# Target density: a search through crystals that contain silicon

Aim of this series: pick out, from 13 crystals that contain silicon, a crystal with a density of 4.332 g/cm³ within 0.200 g/cm³, calculating one candidate at a time with PET-OMat-S in UPET 0.3.1. The table gives the known mean atomic mass of every candidate.

```
candidate           mean atomic mass (u)
HfTi3Si3Ge (Pm)                     59.9
Si5GeSn2 (Amm2)                     56.3
MgAlSi4 (P2/m)                      27.3
Si2SnO6 (C2/c)                      30.1
DyRuSi (Pnma)                       97.2
Si2GeSn5 (I-42m)                    90.3
Ni2IrSi2Ge (Pm)                     73.1
ZrTiSi4 (C2/m)                      41.9
Pt3IrSi2Ge2 (Pm)                   122.4
CoPtIrRuSi8 (Pmm2)                  64.3
LaRu3SiSb (P-6m2)                   98.7
Lu2Fe3Si5 (Ibam)                    65.8
BaTiSi3O9 (P-6c2)                   29.5
```

Among crystals that contain silicon, a higher mean atomic mass had mostly gone with a higher density in earlier results. The search was steered by this. Run 1 was on Pt3IrSi2Ge2. The density came to 12.859 g/cm³. Above target, so the search went to ZrTiSi4, whose mean atomic mass of 41.9 u is lower. Result: 4.443 g/cm³. That matched the target of 4.332 g/cm³ within the tolerance, and the search among crystals stopped here.